Formation energy across crystals that contain boron: finding a match to the target

The search covers 13 crystals that contain boron, looking for a formation energy of −0.80 eV/atom within 0.06 eV/atom, and each candidate is calculated individually with LDA in CP2K.

Earlier calculations already give the mean nearest-neighbour distance for every candidate, as listed here:

```
candidate,structure,mean nearest-neighbour distance (Å)
GaIn4BSb6,Cm,2.60
ScBN2,P-62m,1.62
Al3B3SbN5,Amm2,1.62
Ti2AlB6,R-3m,1.92
BN,Fmm2,1.44
In2B4Sb5N,P3m1,2.21
AlInB2N4,P-4m2,1.72
InBN2,P-4m2,1.77
YB6,Pm-3m,1.80
AlB2,P6/mmm,1.93
Ni6Sn2B,P-62m,2.22
B2Te5,I4/m,2.38
Al2B4P3N3,Amm2,1.65
```

The choice of candidates is guided by earlier results for crystals that contain boron, in which a larger mean nearest-neighbour distance has mostly gone together with a higher formation energy.

Starting with GaIn4BSb6, the calculation gives 0.08 eV/atom.

As the result lies above the target, the search continues with In2B4Sb5N, where the mean nearest-neighbour distance is smaller at 2.21 Å, and obtains 0.49 eV/atom.

This is a step away from the target for In2B4Sb5N, which the rule of thumb did not predict, so the mean nearest-neighbour distance is not the whole story. The search continues with the remaining candidates. As the result lies above the target, the search continues with BN, where the mean nearest-neighbour distance is smaller at 1.44 Å, and obtains −1.57 eV/atom.

A linear estimate from the last two results points to a mean nearest-neighbour distance of roughly 1.73 Å. The nearest remaining crystal is AlInB2N4 (1.72 Å), and its result is −0.83 eV/atom.

This crystal fits the requirement, so no further candidates need to be checked.